Which of these 9 films that contain strontium has a surface energy of 0.554 J/m², within 0.020 J/m²? We find out by calculating one candidate after another with MACE-MPA-0 in MACE 0.3.16. For every candidate, the mean nearest-neighbour distance is available from earlier calculations. They are listed below.

| candidate | crystal structure | film | mean nearest-neighbour distance (Å) |
|---|---|---|---|
| SrAlSi(11-20) | P-6m2 | 8.5 Å | 2.7302 |
| SrCu2Ge2(100) | I4/mmm | 8.4 Å | 2.6006 |
| Sr2HfSiO6(110) | Fm-3m | 10.9 Å | 1.9796 |
| SrCd2SbP(11-20) | P3m1 | 6.8 Å | 2.7905 |
| SrBiBrO2(100) | Cmcm | 11.7 Å | 2.4350 |
| SrCaSi(010) | Pnma | 7.3 Å | 2.9698 |
| BaSrPI(11-20) | R3m | 6.9 Å | 3.1011 |
| Sr4Sb2O(100) | I4/mmm | 4.9 Å | 2.7888 |
| SrFePdGe2(100) | I-4m2 | 6.4 Å | 2.5851 |

For films that contain strontium, earlier results point one way: a larger mean nearest-neighbour distance mostly comes with a lower surface energy. The choice of candidate follows this.

First candidate: SrAlSi(11-20). Its surface energy comes out at 0.890 J/m².

The result is above the target, so we move to a larger mean nearest-neighbour distance. SrCaSi(010) has 2.9698 Å and gives 0.668 J/m².

A linear estimate puts the required mean nearest-neighbour distance at about 3.0928 Å. Among the remaining crystals BaSrPI(11-20), at 3.1011 Å, is nearest. Its result is 0.551 J/m².

That matches the target of 0.554 J/m², so this crystal is the one, found after three runs.